The question here is at which biaxial strain in its plane the minimum direct gap of PtSnSe2S2 (single layer) reaches 1.89 eV, within 0.01 eV. We answer it with GLLB-SC calculations in GPAW 26.7.0. The crystal structures were relaxed beforehand with PBEsol, and these calculations start from those structures. Keep in mind that runs are possible only at 0, +1.5, +3 and +4.5 %, and at no other setting.

Starting at 0 %, we get 1.74 eV. Starting at the edge of the available settings gave a value below what we want. Nothing lies past that edge, so the search can only continue inward, with +1.5 %. That run gives 1.83 eV. A straight line through the two most recent points crosses the target at about +2.5 %. Running at the nearest setting, +3 %, gives 1.89 eV. That is within the tolerance of the target, so the search ends here.